Calculations with PBE in VASP 6.6.1 were used to establish the pressure at which Al2CoCu (P4/mmm) attained a mean nearest-neighbour distance of 2.466 Å, with a tolerance of 0.002 Å. The grid of settings comprised 0, 2, 4 and 8 GPa only.

The initial setting was 4 GPa, giving 2.485 Å.

The result was too high. It is known that pressure usually brings the atoms closer together. The search therefore moved to 8 GPa, and this run gave 2.466 Å. With this result inside the tolerance, the search ended.